**Zr2VRu3Si3 (Amm2): reaching a target mean nearest-neighbour distance by varying the shear strain between [100] and [010]**

Here I looked for the shear strain between [100] and [010] that gives Zr2VRu3Si3 (Amm2) a mean nearest-neighbour distance of 2.5026 Å, allowing a deviation of 0.0010 Å. All runs used PBE in Quantum ESPRESSO 7.5. Keep in mind that we can only run the calculations at 0, +1.8, +3.6 and +5.4 %, so the answer has to be one of those settings.

Starting at 0 %, the value is 2.5287 Å. Starting at an extreme setting has a useful consequence here: the value was too high, so every remaining candidate lies on the same side. The next run used +1.8 % and returned 2.5198 Å. If the value changed linearly, the target would be reached near +5.3 %. So the next run is at +5.4 %, the nearest setting available, giving 2.5028 Å. That is close enough to 2.5026 Å, so no further runs were needed.